The question is which of 9 crystals of space group R3m has a maximum zone-centre phonon frequency without LO shift of 339.5 cm⁻¹, within 20.0 cm⁻¹. The maximum zone-centre phonon frequency without LO shift is calculated with PET-OMat-S in UPET, one candidate at a time. Previous calculations have already provided the volume per atom of all candidates, as shown here:

| candidate | volume per atom (Å³) |
|---|---|
| ZrTiVC2 | 12.61 |
| CdFe3Sn | 16.00 |
| BiSb | 34.31 |
| ZrTi2Cr2N5 | 9.74 |
| Hg2AsCl | 32.21 |
| Nb3Co7W3 | 13.25 |
| TiTaAl3Ni3 | 13.75 |
| GaInAs2 | 26.78 |
| Si3Sn2C3 | 17.03 |

Earlier results for crystals of space group R3m show that those with a larger volume per atom mostly have a lower maximum zone-centre phonon frequency without LO shift. That is a useful guide when choosing the next candidate.

Starting with BiSb, the result is 144.9 cm⁻¹. We are below the target, so I chose Hg2AsCl, which has a smaller volume per atom (32.21 Å³). The calculation gives 187.3 cm⁻¹. The linear estimate through the last two runs is a volume per atom near 24.67 Å³. The best match left is GaInAs2, with 26.78 Å³, giving 232.2 cm⁻¹. Fitting a straight line to the last two results gives a volume per atom of about 13.80 Å³. The remaining candidate closest to that is TiTaAl3Ni3 (13.75 Å³), and it comes out at 325.7 cm⁻¹. So this crystal is the one, found after four runs.